# MgScGaO4 (R3m): the biaxial strain in the (10-10) plane for a given mean nearest-neighbour distance

Wanted is the biaxial strain in the (10-10) plane at which the mean nearest-neighbour distance of MgScGaO4 (R3m) comes to 2.0086 Å, give or take 0.0009 Å. The answer comes from calculations with PBE in VASP. The available settings are limited to 0, +1.5, +3 and +4.5 %.

The first run, at +3 %, gives 2.0022 Å. So far the value is too low. It is known that stretching a crystal usually moves its atoms apart. This points to +4.5 % as the next setting. The result is 2.0088 Å.

This lies within the tolerance. The search ends after two runs. Interpolation between the runs puts exactly 2.0086 Å at about +4.45 %.